A crystal with a mean nearest-neighbour distance of 2.3151 Å within 0.0300 Å is sought among 12 crystals that contain lead. The calculations, performed one candidate at a time, employ r2SCAN+rVV10 in VASP.

For every candidate, the mean atomic mass is available beforehand and is summarized in the table.

| candidate | structure | mean atomic mass (u) |
|---|---|---|
| PbTiO3 | cubic perovskite | 60.6 |
| Pb2OF2 | C2/m | 93.7 |
| Pb8Te3Se4S | Pm | 149.3 |
| PbO2 | rutile | 79.7 |
| BePbS2 | P3m1 | 70.1 |
| ScPbPI2 | P-6m2 | 107.4 |
| Ge2Sn3Pb3C4 | P3m1 | 97.6 |
| Pb4Bi2Te2S5 | R-3m | 127.9 |
| SiPbC2 | P-4m2 | 64.8 |
| Sc3PbB | Pm-3m | 70.6 |
| CdPbSe2 | P-6m2 | 119.4 |
| Pb4As2Te2S5 | R-3m | 107.2 |

The choice of the next candidate is informed by earlier results for crystals that contain lead, in which the mean nearest-neighbour distance tends to be larger where the mean atomic mass is higher.

The first candidate is ScPbPI2, with a calculated mean nearest-neighbour distance of 2.9478 Å. The value lies above the target. The next candidate, SiPbC2, has a lower mean atomic mass of 64.8 u and gives 2.0127 Å. A linear estimate from the two most recent results suggests a mean atomic mass of approximately 78.6 u. The nearest remaining candidate is PbO2, with 79.7 u, which yields 2.1684 Å. From a straight line through the last two results, a mean atomic mass of about 93.7 u is expected to meet the target. The remaining candidate nearest to this is Pb2OF2, at 93.7 u, giving 2.2287 Å. With the result too low, Ge2Sn3Pb3C4 is selected for its higher mean atomic mass (97.6 u). Its calculated value is 2.2908 Å. After five runs, Ge2Sn3Pb3C4 is found to meet the target, with 2.2908 Å.